**Screening films with (001) faces that contain phosphorus for a wanted value of work function**

The task is to pick from 10 films with (001) faces that contain phosphorus one whose work function is 4.459 eV, to within 0.030 eV. I run PBEsol calculations in VASP for one candidate after another.

I start from the mean nearest-neighbour distances found in earlier calculations, listed here for each candidate.

```
candidate      crystal structure                    film  mean nearest-neighbour distance (Å)
Co2P(001)                   Pnma                  13.1 Å                               2.1684
ErP(001)               rock salt                   5.6 Å                               2.7777
SrSiP(001)                     –  9 Å, Si at the surface                               2.3965
WP(001)                     Pnma                   9.3 Å                               2.4373
GaAlP2(001)                 Pmmn                   7.2 Å                               2.4349
CoWP(001)                   Pnma                  10.0 Å                               2.2418
Pd3As4P2(001)                  –   9 Å, P at the surface                               2.3295
SrPbP(001)                     –  9 Å, Pb at the surface                               2.6855
Hf3PCN(001)                    –  14 Å, P at the surface                               2.2420
GdP(001)               rock salt                  14.1 Å                               2.7988
```

In earlier results for films with (001) faces that contain phosphorus, the work function is mostly smaller when the mean nearest-neighbour distance is larger. This tells me which candidate to try.

1. I start with GdP(001), whose work function comes out as 4.033 eV.
2. Since that falls short, I pick WP(001), with the smaller mean nearest-neighbour distance of 2.4373 Å. Its result is 4.891 eV.
3. A linear estimate from the last two results gives a mean nearest-neighbour distance of about 2.6193 Å. The closest remaining candidate is SrPbP(001) (2.6855 Å), which yields 4.230 eV.

Result of the search: none. With the rule I applied and the values obtained in three runs, the wanted mean nearest-neighbour distance should be between 2.4373 Å and 2.6855 Å. I checked the untried candidates, and none of them has a mean nearest-neighbour distance in that range. The nearest of the computed results belongs to SrPbP(001), at 4.230 eV.